## Strain along a shortest lattice vector under uniaxial stress as a means of adjusting the ionisation energy of As2Se3 (single layer)

We sought the strain along a shortest lattice vector under uniaxial stress at which the ionisation energy of As2Se3 (single layer) reaches 5.274 eV, within 0.010 eV, using LDA calculations in Quantum ESPRESSO 7.5. Only the settings -2.4, -1.2, 0, +1.2 and +2.4 % can be computed.

The first run, at -1.2 %, gave 5.204 eV.

The value was too low, but one run cannot show the direction. We therefore ran a second calculation at 0 % and obtained 5.279 eV.

This meets the tolerance. In total, the search required two runs.